An estimated Vickers hardness of 5.66 GPa, to within 0.09 GPa, is sought among 12 crystals that contain phosphorus. One candidate at a time is calculated with SevenNet-l3i5 in SevenNet.

Values of the bulk modulus are available for all candidates from earlier calculations. They are set out in the following table.

| candidate | structure | bulk modulus (GPa) |
|---|---|---|
| Al4P3N | P-43m | 104.7 |
| In4As3P | Amm2 | 49.6 |
| AlGa6As5P2 | Cm | 64.7 |
| Al2Ga4PN5 | P1 | 140.7 |
| Al3GaSb2P2 | P-4m2 | 59.1 |
| AlGa4SbP4 | Cm | 67.5 |
| Ga2In2SbP3 | Cm | 56.0 |
| In2SbP | P3m1 | 43.0 |
| In4As3P | P-43m | 49.2 |
| In6SbAs3P2 | Pm | 47.2 |
| Ga4SbAsP2 | Pmm2 | 61.4 |
| Ga5AsP4 | Imm2 | 69.8 |

Among crystals that contain phosphorus, those with a higher bulk modulus have mostly been found to have a higher estimated Vickers hardness as well. The choice is guided accordingly.

1. The first crystal calculated is AlGa6As5P2, with an estimated Vickers hardness of 4.97 GPa.
2. As the value lies below the target, Ga5AsP4 is selected, having a higher bulk modulus of 69.8 GPa. It gives 5.61 GPa.

The search is ended here, since this crystal is the one sought. It was found after two runs.